Finding the biaxial strain in the (010) plane that gives RhRu (P2/m) the wanted density

We seek the biaxial strain in the (010) plane at which RhRu (P2/m) attains a density of 12.275 g/cm³ to within 0.020 g/cm³, determining it through PET-OMAD-S calculations in UPET. Only the settings 0, +0.75, +1.5 and +2.25 % are accessible to the calculations, which restricts the comparison to these points.

A calculation at 0 % provides the starting value of 12.662 g/cm³. The result so far was too high, and since stretching a crystal usually lowers its density, the next run used +1.5 %, which gave 12.409 g/cm³. A straight line through the last two runs reaches the target at about +2.29 %, and the nearest available setting, +2.25 %, gives 12.279 g/cm³. The result is therefore close enough to the target, and the search concluded after three runs.